What share of Sr replaced by Cs gives Sr (bcc) the lattice parameter a we want?

The aim is to find the share of Sr replaced by Cs that gives Sr (bcc) a lattice parameter a of 4.746 Å, within 0.008 Å. This is worked out with a series of calculations using PBE in SIESTA. Runs are possible at 0, 3.12, 6.25 and 12.5 %, and at no other settings.

At 3.12 %, the first calculation comes out at 4.703 Å. That is too low, and a single run does not show which way to go, so the next run is at 12.5 %. It gives 4.769 Å. A linear estimate from the last two runs points to about 9.2 %. The nearest setting we can use is 6.25 %, and it gives 4.727 Å. The search ends without a match. Settings 6.25 % and 12.5 % sit next to each other and bracket the target of 4.746 Å, but both results miss it by more than the tolerance. Of the two, 6.25 % comes closer, with 4.727 Å. Drawing a straight line between them puts the target at roughly 9.1 %.